For SiGe3 (P-4m2), we search for the biaxial strain in the (100) plane that gives a density of 4.73 g/cm³ within 0.01 g/cm³. The calculations use Tersoff in LAMMPS 22 Jul 2025. The available settings are -3, -2, -1 and 0 %, and no others.

We start at 0 % and obtain 4.66 g/cm³.

The value so far is too low. Since stretching a crystal usually lowers its density, the next run moves to -2 %, which gives 4.80 g/cm³.

The last two runs, joined by a straight line, point to about -1.0 %. At -1 %, the nearest available setting, the result is 4.73 g/cm³.

With this value inside the tolerance, no further run is needed.